Which of these 9 crystals that contain gallium has a minimum direct gap of 0.426 eV, within 0.060 eV? We find out by running r2SCAN in VASP on one candidate at a time. We take the crystal structures as relaxed beforehand with PBE, and compute everything here on top of them.

We already know the mean atomic mass of every candidate, so we list it here:

| candidate | structure | mean atomic mass (u) |
|---|---|---|
| AlGaSbAs | Pmm2 | 73.3 |
| GaInCu2O4 | P-3m1 | 47.0 |
| Al3Ga3In2N8 | Cm | 39.5 |
| GaInO3 | R-3c | 46.5 |
| AlGa2B2P5 | R3m | 34.3 |
| Sc4Ga3BN8 | Pm | 32.0 |
| Ga4As3P | R3m | 66.8 |
| Ga7InAs7P | Cm | 72.4 |
| GaP | zinc blende | 50.3 |

If we look at earlier results for crystals that contain gallium, a higher mean atomic mass mostly comes with a smaller minimum direct gap. We choose the next candidate with that in mind.

We start with Sc4Ga3BN8, and its minimum direct gap comes out at 2.645 eV.

Since we're above the target, we try Ga7InAs7P, with its higher mean atomic mass of 72.4 u. It gives 0.463 eV.

Here we find it: this is the crystal we are after.